# Locating a target lattice parameter c for LiNbO3 (R3c) by varying the share of Nb replaced by Ta

The question is at which share of Nb replaced by Ta the lattice parameter c of LiNbO3 (R3c) reaches 13.7848 Å, to within 0.0020 Å. Calculations with VASP 6.6.1 at the PBEsol level are used to answer it. Calculations are, however, available only at 0, 25, 50, 75 and 100 %, so the answer must be drawn from these settings alone.

The first run, at 100 %, gives 13.7794 Å. At the extreme setting tried first, the value came out too low. This leaves only the settings on one side of it, and of these 75 % is the next to be tried, yielding 13.7848 Å. With the target met to within the tolerance, nothing further is required.